# Searching crystals that contain calcium for a target minimum direct gap

The task is to find, among 8 crystals that contain calcium, one with a minimum direct gap of 3.40 eV, to within 0.08 eV. Each candidate is calculated separately with rev-vdW-DF2 in Quantum ESPRESSO. For each candidate, the volume per atom is already known from previous calculations:

```json
[
  {"candidate": "SrCaBr4", "structure": "P4/nmm", "volume per atom (Å³)": 33.260},
  {"candidate": "Ca3SnBr8", "structure": "P3m1", "volume per atom (Å³)": 32.850},
  {"candidate": "Ca3SnCl8", "structure": "P3m1", "volume per atom (Å³)": 28.095},
  {"candidate": "CaCl2", "structure": "R-3m", "volume per atom (Å³)": 27.353},
  {"candidate": "Ca2Bi2Se5", "structure": "P-3m1", "volume per atom (Å³)": 27.778},
  {"candidate": "CaPb2I6", "structure": "P3m1", "volume per atom (Å³)": 41.995},
  {"candidate": "CaPbF4", "structure": "P4/nmm", "volume per atom (Å³)": 15.728},
  {"candidate": "Ca3SnI8", "structure": "P3m1", "volume per atom (Å³)": 40.284}
]
```

Earlier data on crystals that contain calcium show a tendency that helps here. Those with a larger volume per atom mostly have a smaller minimum direct gap, and the next candidate is chosen accordingly.

For CaPb2I6, the first candidate, the calculated minimum direct gap is 2.32 eV.

That is too low, so the next candidate has a smaller volume per atom: SrCaBr4, with 33.260 Å³. It gives 3.36 eV.

With this result the search is complete, and this is the crystal that was looked for.